The search varies the biaxial strain in the (0001) plane until the volume per atom of TiMoN2 (P-6m2) matches 9.788 Å³ within 0.020 Å³, using PBE in Quantum ESPRESSO. Only the settings -0.8, 0, +0.8 and +1.6 % are available for this search.

The first run, at 0 %, gives 9.921 Å³.

The current value is too high. It is known that stretching a crystal usually gives it more volume. This points the search to -0.8 %, and the run there gives 9.793 Å³. With this result inside the tolerance, the search concludes after two runs.